## Determination of the biaxial strain in the (111) plane that yields a target volume per atom in Si7C (P-43m)

At which biaxial strain in the (111) plane does the volume per atom of Si7C (P-43m) come to 17.29 Å³, within 0.04 Å³? This is determined from PBEsol calculations carried out in VASP 6.6.1. Calculations can be carried out only at -1.6, -0.8, 0, +0.8 and +1.6 %.

The initial run is made at 0 % and yields 17.19 Å³. The current value is too low. It is known that stretching a crystal usually gives it more volume. The search therefore moves to +0.8 %, which yields 17.41 Å³. Between 0 % and +0.8 %, two neighbouring settings, the result passes through the target value of 17.29 Å³, yet neither setting gives a result within the tolerance. 0 % is the closer of the two, with 17.19 Å³. By linear interpolation, the target would be reached at about +0.36 %.